### Search among crystals that contain beryllium for a target static permittivity

The aim was to find, among 11 crystals that contain beryllium, one whose static permittivity is 6.9 to within 0.1. I used PBEsol in Quantum ESPRESSO and calculated one candidate at a time.

Values of the minimum direct gap from earlier calculations are available for all candidates. They are listed here.

| candidate | minimum direct gap (eV) |
|---|---|
| BeO (P4_2/mnm) | 7.138 |
| ZnBe2N2 (P-3m1) | 3.656 |
| BeS (zinc blende) | 5.536 |
| ZnBeTe2 (P3m1) | 1.824 |
| ZnBeS2 (P-4m2) | 3.055 |
| BeAg2GeS4 (I-4) | 1.341 |
| Zn2BeSeS2 (P3m1) | 1.940 |
| Zn3BeS4 (P3m1) | 2.550 |
| MgBeSe2 (P3m1) | 2.558 |
| Be2TeSe (I-42d) | 2.018 |
| BeGeN2 (I-42d) | 3.167 |

I relied on a trend seen in earlier results for crystals that contain beryllium: where the minimum direct gap is larger, the static permittivity mostly falls. I started with BeAg2GeS4, which gives 10.2. Too high, so I looked for a larger minimum direct gap and took Zn3BeS4 (2.550 eV). The result is 8.5. The linear estimate from the last two results is a minimum direct gap of about 3.688 eV. Among the remaining crystals, ZnBe2N2 with 3.656 eV is nearest, and its result is 28.3. Against the rule of thumb, ZnBe2N2 took the result further from the target. The minimum direct gap alone does not decide the outcome, and the search goes on. Since the result is too high, the next candidate has a larger minimum direct gap. I chose BeO (7.138 eV), which gives 6.9. This is the crystal sought, with a value that matches 6.9 within the tolerance.